The question is at which biaxial strain in the (0001) plane the band gap of HfAsI (P3m1) reaches 1.101 eV, within 0.010 eV. Calculations with PBE+D3(BJ) in GPAW answer it. Calculations are available only at -2, -1, 0, +1 and +2 %.

The first run is at +1 %. It gives 1.258 eV. The value so far is too high. The direction of change is not yet known. A run at +2 % is made to find it. It gives 1.272 eV. That step led away from the target. The next setting, 0 %, lies on the other side. It yields 1.212 eV. The last step helped but did not go far enough. The next run, at -1 %, goes further. It gives 1.097 eV. This value is close enough to 1.101 eV. The search ends after four runs. By interpolation, the setting for exactly 1.101 eV is about -0.97 %.